The aim is to find the strain along [010] under uniaxial stress at which Bi2TeO6 (Cmce) has a band gap of 1.356 eV, within 0.004 eV. Method: PBEsol in VASP 6.6.1. The available settings are -1, 0, +1 and +2 %, and no others can be run.

The search starts at 0 %, with a result of 1.327 eV. Too low. One point gives no direction, so the next run is at +1 %, with 1.355 eV. Close enough to the target. Search finished after two runs.